The shear modulus of crystals that contain tantalum: a targeted search

Among 12 crystals that contain tantalum, a crystal is sought whose shear modulus equals 46 GPa to within 6 GPa. Candidates are calculated one after the other with SevenNet-l3i5 in SevenNet 0.13.0. Values of the volume per atom, known from earlier calculations, are tabulated below for all candidates.

```
candidate           volume per atom (Å³)
Ta2Nb4S15 (Cm)                    23.280
TaNbN2 (P-3m1)                    11.021
Ti2TaVC4 (C2/m)                   10.236
TaNbAsP (Imm2)                    17.025
TaNb (CsCl type)                  18.320
TaRuPb2O6 (P4/mmm)                13.323
Ta4Si7Ge (Imm2)                   14.700
TaNbAsP (Cm)                      17.007
YTaCu8Ag2 (R3m)                   14.334
Ta2IrW (Heusler)                  16.587
TaMoN (P3m1)                      12.772
Li2TaNbO6 (P4/m)                  11.750
```

Earlier results for crystals that contain tantalum show that those with a larger volume per atom mostly have a lower shear modulus. This guides the choice of candidates.

The search begins with TaNbN2, which gives 172 GPa.

This is too high, so a crystal with a larger volume per atom is taken next: TaNb, whose volume per atom is 18.320 Å³. It gives 10 GPa.

A straight line through the last two results puts the target at a volume per atom of about 16.698 Å³. Of those left, Ta2IrW comes nearest (16.587 Å³), and it gives 42 GPa.

The result matches the target of 46 GPa, so this is the crystal that was looked for.